CdTe (wurtzite): finding the right thickness of a film with (11-20) faces for a target band gap

Goal for CdTe (wurtzite): find the thickness of a film with (11-20) faces at which its band gap reaches 2.281 eV, within 0.040 eV. We calculate this with PBEsol in VASP 6.6.1. The available settings are limited to 4.6, 6.9, 9.2 and 11.5 Å, and the answer must be sought among these.

First run at 6.9 Å: 1.847 eV.

That is too low, and one run doesn't show which way to go, so we tried 4.6 Å next. It gives 2.283 eV.

This falls within the tolerance of the target, and the search ends after two runs.